# Search among carbon-doped crystals that contain silicon for a specified change in volume per atom

The aim is to find which of 9 carbon-doped crystals that contain silicon has a change in volume per atom of -3.709 %, to within 0.200 %. The change in volume per atom is calculated for one candidate at a time with SevenNet-0 in SevenNet. The candidates and their distance to the site's neighbours, as obtained in earlier calculations, are tabulated below.

| candidate | crystal structure | defect | mean distance to neighbours (Å) |
|---|---|---|---|
| SiGe2Sn | P-4m2 | C-doped, cell of 32 atoms | 2.1137 |
| Ge2SiN4 | P2_1/m | C-doped, cell of 28 atoms | 1.8133 |
| Si3N4 | P6_3/m | C-doped, cell of 28 atoms | 1.7527 |
| In2Si2O7 | C2/m | C-doped, cell of 44 atoms | 1.9008 |
| TiSi2Ge3N8 | Pm | C-doped, cell of 42 atoms | 1.8767 |
| HfSi2N4 | Cc | C-doped, cell of 28 atoms | 1.7978 |
| Si3Ge3N8 | Cc | C-doped, cell of 28 atoms | 1.8179 |
| Si6Ge7Sn | R3 | C-doped, cell of 42 atoms | 2.0390 |
| Si | C2/m | C-doped, cell of 32 atoms | 1.9977 |

The choice is guided by earlier results for carbon-doped crystals that contain silicon, in which a larger distance to the site's neighbours usually accompanies a smaller change in volume per atom. C-doped Si6Ge7Sn is taken first, and its change in volume per atom is -2.732 %. Since the result is above the target, C-doped SiGe2Sn is chosen next for its larger distance to the site's neighbours of 2.1137 Å. Its result is -3.811 %. That matches the target of -3.709 % to within tolerance, so this crystal is the one sought, found after two runs.